Selection of a crystal with a prescribed electron affinity from films that contain chlorine

Out of 15 films that contain chlorine, the search looks for one with an electron affinity of 3.209 eV ± 0.100 eV. Each candidate is calculated in turn with HSE06@PBE in GPAW. All calculations start from structures previously relaxed with r2SCAN. Earlier calculations give the following values of band gap for the candidates.

```
candidate       crystal structure                               film  band gap (eV)
Si2Ge2Cl(0001)                  –  13 Å, H-capped, Cl at the surface            1.1
AgCl(001)               rock salt                             10.9 Å            2.6
CdHClO(11-20)              P6_3mc                              3.7 Å            5.1
CaBrCl(110)                  P2/m                             14.2 Å            5.9
Rb2TeCl6(111)               Fm-3m                             12.2 Å            3.4
KClO3(010)                 P2_1/m                              5.6 Å            7.0
Cs2SnCl6(111)               Fm-3m                              6.0 Å            4.4
LiCl(110)               rock salt                              7.2 Å            6.4
PbCl2(010)                   Pnma                              4.5 Å            4.3
CaCl2(010)                   Pnnm                             12.8 Å            6.7
NaAgCl2(001)                    –            11 Å, Na at the surface            3.2
ZrBN2Cl(100)                I-4m2                              7.8 Å            3.9
CsTlICl(110)                 P4mm                             13.7 Å            3.7
CsGeCl3(11-20)                R3m                              7.7 Å            4.1
Rb2ICl(110)                P4/mmm                              5.8 Å            4.6
```

Earlier results for films that contain chlorine show that those with a larger band gap mostly have a smaller electron affinity. This guides the choice of the next candidate.

Calculated first, CsGeCl3(11-20) has an electron affinity of 2.292 eV.

Since the result is below target, AgCl(001) is chosen for its smaller band gap of 2.6 eV. It gives 4.140 eV.

A straight line through the last two results puts the target at a band gap of about 3.4 eV. Of the remaining candidates, Rb2TeCl6(111) comes nearest (3.4 eV) and gives 3.202 eV.

With this result the target of 3.209 eV is met within the tolerance, and this crystal is therefore the answer.